# Finding among crystals that contain palladium a crystal with a target mean nearest-neighbour distance

Using PBEsol in VASP 6.6.1, we calculated the mean nearest-neighbour distance of one candidate at a time, looking among 10 crystals that contain palladium for a value of 2.39 Å within 0.02 Å.

The mean atomic mass of each candidate was already known and was listed in the table below.

| candidate | structure | mean atomic mass (u) |
|---|---|---|
| MnFeCo2Ni2Pd2 | Pmmm | 69.9 |
| In4CuPd | I422 | 104.9 |
| Ba2Ca2MgPd3O8 | P4/mmm | 51.6 |
| PdPt3S4 | Fmmm | 102.5 |
| Co3PdPt3 | R3 | 124.1 |
| FeNiPdPt | P2/m | 104.0 |
| Co3PdSi2Ge2 | Pm | 60.6 |
| MnCoPd3Pt3 | P-4m2 | 127.3 |
| Mn2Ni3Pd2Pt | Pmm2 | 86.7 |
| Y2Pd2BiSb | R3m | 120.2 |

The choice was guided by earlier results for crystals that contain palladium: among them, a higher mean atomic mass mostly came with a larger mean nearest-neighbour distance.

The search started with Mn2Ni3Pd2Pt. Its mean nearest-neighbour distance was 2.56 Å. Since the last result was too high, a candidate with a lower mean atomic mass was taken. For Co3PdSi2Ge2 (60.6 u), 2.30 Å was obtained. A straight line through the last two results put the target at a mean atomic mass of about 69.6 u. Of the remaining candidates, MnFeCo2Ni2Pd2 came nearest, at 69.9 u, and gave 2.54 Å. After three runs, the search was stopped. The results gathered and the guiding rule placed the mean atomic mass of the wanted crystal between 60.6 u and 69.9 u, but no remaining candidate had a value there. Of the crystals computed, Co3PdSi2Ge2 came closest, with 2.30 Å.